This section searches 12 crystals of space group Fm-3m for a maximum zone-centre phonon frequency without LO shift of 560.70 cm⁻¹, with a tolerance of 20.00 cm⁻¹. The maximum zone-centre phonon frequency without LO shift is calculated for each candidate in turn, with PET-OMAD-S in UPET 0.3.1. The candidates and their bulk modulus, as found in earlier calculations, are as follows.

| candidate | bulk modulus (GPa) |
|---|---|
| Sr6BiSbN2 | 51.3 |
| Li3Zn | 25.1 |
| K2TaVO6 | 186.4 |
| K2TaSbO6 | 173.6 |
| K2TaAsO6 | 185.5 |
| Sr6BiPN2 | 43.5 |
| Cs2NaYF6 | 35.7 |
| Sr6HfO8 | 92.7 |
| Sr2CuWS6 | 78.2 |
| RbW2O6 | 221.6 |
| Sr6TiO8 | 95.8 |
| Na6CdBr8 | 17.0 |

The choice is guided by a trend seen in earlier results for crystals of space group Fm-3m: those with a higher bulk modulus mostly show a higher maximum zone-centre phonon frequency without LO shift.

Starting with RbW2O6, the maximum zone-centre phonon frequency without LO shift comes out at 912.42 cm⁻¹. Since the value is too high, the search turns to a lower bulk modulus, choosing Sr6TiO8 (95.8 GPa). It gives 574.01 cm⁻¹. Since the value is within the tolerance, this crystal is the answer, and no further crystals need to be checked.